# Picking a crystal with a set elastic constant C12 from crystals that contain bismuth

Which of these 10 crystals that contain bismuth has an elastic constant C12 of 150.2 GPa, give or take 5.0 GPa? One candidate at a time, LDA calculations in VASP answer that.

The table below lists the formation energy of each candidate, as known from earlier calculations.

| candidate | formation energy (eV/atom) |
|---|---|
| Li2CuBi (Heusler) | -0.23 |
| NaTi2BiO6 (P4mm) | -2.79 |
| LaScAlBiO6 (R3) | -3.22 |
| Li2NbBiO6 (R3) | -2.17 |
| SnPbBi2O6 (R3) | -1.58 |
| CaLiBi (half-Heusler) | -0.77 |
| BiSb (R3m) | -0.01 |
| Bi2SeO2 (I4/mmm) | -1.22 |
| LiPbBi (half-Heusler) | -0.12 |
| ScAlBi2O6 (R3) | -2.62 |

Going by earlier results for crystals that contain bismuth, those with a higher formation energy mostly have a lower elastic constant C12. This guides which one to try.

A first run on Li2CuBi yields 54.2 GPa. The value falls short, so the choice falls on ScAlBi2O6, which has a lower formation energy of -2.62 eV/atom. It gives 140.9 GPa. From a linear estimate, the target should be near a formation energy of -2.88 eV/atom. Among the remaining crystals, NaTi2BiO6 (-2.79 eV/atom) is closest and gives 85.3 GPa. That moved away from the target for NaTi2BiO6, so the rule based on formation energy clearly has limits. To bring the value up, LaScAlBiO6 is next, as its formation energy is lower (-3.22 eV/atom). The result is 150.6 GPa. It falls within the tolerance, so the crystal has been found.